Selecting a crystal by effective electron mass from crystals of two elements

Among 12 crystals of two elements, one with an effective electron mass of 0.68 mₑ, within 0.02 mₑ, was sought by calculating candidates in sequence with VASP and HSE06+D3. Earlier calculations provide the following values of the minimum direct gap for the candidates.

```
candidate,structure,minimum direct gap (eV)
HfSe2,CdI2 type,2.2
HfS3,P2_1/m,2.0
CS14,R-3m,3.8
HgCl,I4/mmm,4.1
SnO,Cmce,2.5
SnS2,CdI2 type,2.8
HfS2,CdI2 type,2.8
GaSe,P-6m2,1.9
SiF4,C2/c,10.3
RuO4,C2/c,3.9
MgCl2,R-3m,7.0
GeS2,P2_1/c,3.9
```

Earlier results for crystals of two elements show that those with a larger minimum direct gap mostly have a larger effective electron mass, and I used this to guide the choice.

I began with HfS2, which gave 0.59 mₑ.

With the result too low, a larger minimum direct gap was called for, and CS14 (3.8 eV) came next, giving 0.67 mₑ.

Its value matches the target of 0.68 mₑ within the tolerance, so this is the crystal I was looking for.